Matching a wanted electron affinity within films with (010) faces that contain oxygen

We have 13 films with (010) faces that contain oxygen and want one whose electron affinity is 2.92 eV, give or take 0.10 eV. The electron affinity is calculated with PBEsol in GPAW 26.7.0, one candidate at a time. The table below collects the mean nearest-neighbour distance of each candidate, taken from earlier calculations.

| candidate | crystal structure | film | mean nearest-neighbour distance (Å) |
|---|---|---|---|
| V2O5(010) | Pmmn | 11.5 Å | 1.69 |
| ScOF(010) | P2_1/c | 5.1 Å | 1.95 |
| NbVO5(010) | Cm | 5.6 Å | 1.73 |
| HfTiO4(010) | P2_12_12 | 7.6 Å | 1.91 |
| HfSiO4(010) | Cmmm | 9.8 Å | 1.86 |
| Ta2O5(010) | Cmmm | 13.0 Å | 1.93 |
| MgZnO2(010) | Pmc2_1 | 11.2 Å | 1.93 |
| La2MgTiO6(010) | P2_1/c | 11.1 Å | 2.03 |
| Ba2LaNbO6(010) | C2/m | 9.1 Å | 2.15 |
| TaAlO4(010) | C2/c | 15.0 Å | 1.85 |
| GeSnO4(010) | – | 7 Å, O at the surface | 1.88 |
| Pb2O3(010) | Cmcm | 11.1 Å | 2.22 |
| TiO2(010) | P2_1/c | 7.3 Å | 1.84 |

We lean on earlier results for films with (010) faces that contain oxygen, in which a larger mean nearest-neighbour distance mostly goes together with a smaller electron affinity.

We began with NbVO5(010), whose electron affinity comes out at 4.81 eV.

The value is too high, so we went for Ta2O5(010), which has a larger mean nearest-neighbour distance of 1.93 Å. It gives 4.76 eV.

That is too high, so we moved to a crystal with a larger mean nearest-neighbour distance: Ba2LaNbO6(010), at 2.15 Å. It gives 2.90 eV.

This is the one we were looking for, found after three runs.